A hunt through point defects in crystals that contain gallium for a given defect formation energy

Among 12 point defects in crystals that contain gallium, we seek one whose defect formation energy is 3.41 eV, within 0.10 eV. Calculations with PBEsol in GPAW 26.7.0 check the candidates one at a time. Earlier calculations give the maximum shift of a host atom of each candidate. The table lists them.

```json
[
  {"candidate": "Ga6Te3SeS2", "crystal structure": "–", "defect": "Te-on-S antisite, sheet, cell of 36 atoms", "max. shift of a host atom (Å)": 0.13},
  {"candidate": "Li2Ga", "crystal structure": "Cmcm", "defect": "Li vacancy (14-fold site), cell of 35 atoms", "max. shift of a host atom (Å)": 0.70},
  {"candidate": "GaAlAs2", "crystal structure": "P2/m", "defect": "Ga vacancy, cell of 31 atoms", "max. shift of a host atom (Å)": 0.68},
  {"candidate": "AlGaTe2", "crystal structure": "–", "defect": "Ga-on-Te antisite (next to 3 Ga), sheet, cell of 36 atoms", "max. shift of a host atom (Å)": 0.15},
  {"candidate": "BaSrGa4Te8", "crystal structure": "C2", "defect": "Te vacancy (site 2 of 4), cell of 27 atoms", "max. shift of a host atom (Å)": 0.40},
  {"candidate": "Zr2GaBiTe2", "crystal structure": "P-4m2", "defect": "Ga-on-Te antisite, cell of 24 atoms", "max. shift of a host atom (Å)": 0.08},
  {"candidate": "Ga2InAu2", "crystal structure": "P6_3/mmc", "defect": "Ga-on-In antisite, cell of 30 atoms", "max. shift of a host atom (Å)": 0.09},
  {"candidate": "GaAs", "crystal structure": "I-4m2", "defect": "Ga interstitial, −3% biaxial strain in the (001) plane, cell of 33 atoms", "max. shift of a host atom (Å)": 0.19},
  {"candidate": "Ga2AsP", "crystal structure": "R3m", "defect": "P vacancy, cell of 27 atoms", "max. shift of a host atom (Å)": 0.72},
  {"candidate": "MnGa4", "crystal structure": "Im-3m", "defect": "Mn-on-Ga antisite, cell of 30 atoms", "max. shift of a host atom (Å)": 0.18},
  {"candidate": "GaCuSe2", "crystal structure": "I-42d", "defect": "Cu vacancy, cell of 31 atoms", "max. shift of a host atom (Å)": 0.14},
  {"candidate": "AlGa7As8", "crystal structure": "Pm", "defect": "As vacancy (site 6 of 6), cell of 31 atoms", "max. shift of a host atom (Å)": 0.72}
]
```

The choice follows a trend seen in earlier results for point defects in crystals that contain gallium. In these crystals, the defect formation energy mostly rises with the maximum shift of a host atom. A larger maximum shift of a host atom usually means a higher defect formation energy. For the Mn-on-Ga antisite in MnGa4, the first candidate, the defect formation energy is 2.45 eV. Too low. The Ga interstitial in GaAs has a larger maximum shift of a host atom, namely 0.19 Å, so it comes next. It gives 3.47 eV. That is close enough to 3.41 eV. The search among the crystals ends here.